Maximum zone-centre phonon frequency without LO shift of MoTeSe (P-6m2) as a function of biaxial strain in the (0001) plane: locating a target value

For MoTeSe (P-6m2), the biaxial strain in the (0001) plane is sought at which the maximum zone-centre phonon frequency without LO shift equals 348 cm⁻¹ within 1 cm⁻¹. The search uses r2SCAN+D3(BJ) as implemented in the unnamed plane-wave code. The available runs are restricted to -4.5, -3, -1.5 and 0 %.

The search begins at 0 %, where the value is 342 cm⁻¹.

Next is -1.5 %, which gives 348 cm⁻¹. It was chosen because the first run, at an extreme of the range, gave a value below the target, so only one side of the range was left to search. That lies within tolerance of the target of 348 cm⁻¹, and the search stops after two runs.